The task was to find which of 15 crystals that contain sulfur had a minimum direct gap of 3.41 eV, within 0.10 eV. The minimum direct gap was calculated with HSE06 in the unnamed plane-wave code for one candidate at a time.

From earlier calculations, the formation energy of every candidate was already known. These values are listed below.

<table>
<tr><th>candidate</th><th>structure</th><th>formation energy (eV/atom)</th></tr>
<tr><td>La4TeSO4</td><td>Cmmm</td><td>-3.1956</td></tr>
<tr><td>Al2Cu2SeS3</td><td>C2</td><td>-0.9405</td></tr>
<tr><td>Al2Cu2Te3S</td><td>C2</td><td>-0.6002</td></tr>
<tr><td>LiInS2</td><td>I-42d</td><td>-1.0775</td></tr>
<tr><td>SrAlGaS4</td><td>P4/nbm</td><td>-1.4650</td></tr>
<tr><td>BaTiS4</td><td>C2/c</td><td>-1.4784</td></tr>
<tr><td>MgHgS2</td><td>P3m1</td><td>-0.9034</td></tr>
<tr><td>AgAsSeS</td><td>R3m</td><td>-0.0481</td></tr>
<tr><td>MgCu2SiSe2S2</td><td>Fmm2</td><td>-0.7664</td></tr>
<tr><td>CuGePS</td><td>R3m</td><td>-0.3020</td></tr>
<tr><td>HgPbS2</td><td>P-4m2</td><td>-0.2687</td></tr>
<tr><td>CdCu2SiSe2S2</td><td>Fmm2</td><td>-0.5905</td></tr>
<tr><td>ZnCu2SnSe2S2</td><td>Fmm2</td><td>-0.5507</td></tr>
<tr><td>ZnAlPS</td><td>R3m</td><td>-0.8606</td></tr>
<tr><td>Mg2ZnCd2S5</td><td>Imm2</td><td>-1.1287</td></tr>
</table>

For crystals that contain sulfur, earlier results had shown that a higher formation energy mostly went with a smaller minimum direct gap. The next candidate was chosen with this in mind.

For the first candidate, BaTiS4, the minimum direct gap was 2.47 eV. This was too low, so a crystal with a lower formation energy was chosen next: La4TeSO4, whose formation energy was -3.1956 eV/atom. It gave 3.42 eV. Since this was close enough to 3.41 eV, this crystal was the one looked for and the search ended after two runs.